Suppose we need the maximum zone-centre phonon frequency without LO shift of ZrO2 (P4_2/mnm) to be 735.0 cm⁻¹, within 4.0 cm⁻¹. We find the biaxial strain in the (001) plane that achieves this by calculating with PBEsol in VASP 6.6.1 at one setting after another. The available settings are 0, +1.2, +2.4 and +3.6 %. Any answer therefore has to be one of these values.

Our first calculation is at 0 %. The result is 769.1 cm⁻¹. With the starting setting at one extreme and its result too high, the remaining options all lay in one direction. Following that direction, +2.4 % was run next and gave 727.7 cm⁻¹. With the target between the values found at 0 % and +2.4 %, +1.2 % is a sensible next choice, as it lies between them. It yields 748.3 cm⁻¹. Here the search stops without success. Settings +1.2 % and +2.4 % sit next to each other, and their results fall on either side of 735.0 cm⁻¹, but neither is close enough. The nearer one is +2.4 %, which gave 727.7 cm⁻¹. Drawing a straight line between the two results puts the target at roughly +2.0 %.